For ScSi4Sn3 (Pm-3m), I searched for the biaxial strain in the (001) plane that gives an in-plane stress of -2.1 GPa within 0.3 GPa, using PBEsol in SIESTA 5.4.2. There are no runs outside -1.5, -0.75, +0.75 and +1.5 %, so intermediate settings cannot be checked.

At +0.75 % the result is 1.2 GPa. The last value is too high, and more stretching needs more tensile stress. The next setting is therefore -0.75 %, with a result of -1.4 GPa. The last two runs, joined by a straight line, reach the target at roughly -1.15 %. At -1.5 %, the nearest possible setting, the result is -3.0 GPa. Result: no match. The neighbouring settings -1.5 % and -0.75 % straddle -2.1 GPa, and neither is within the tolerance. -0.75 % is nearest, at -1.4 GPa, and a linear estimate between them places the target at about -1.08 %.